For Bi4Te4SeS (C2/m), the pressure is to be found at which the mean nearest-neighbour distance equals 2.9380 Å within 0.0040 Å. To this end, a series of calculations is performed in SIESTA 5.4.2 with LDA. Runs were possible at 0, 2, 4, 6 and 8 GPa only, and the discussion below is confined to these settings.

The search begins at 2 GPa, where the result is 2.9995 Å.
At 4 GPa, the calculation gives 2.9762 Å. This setting was selected because the preceding value was too high and because pressure usually brings the atoms closer together.
The straight line defined by the last two results crosses the target at roughly 7.3 GPa. The run at 8 GPa, the nearest setting, gives 2.9357 Å.
This lies within the tolerance, and the search therefore ends after three runs.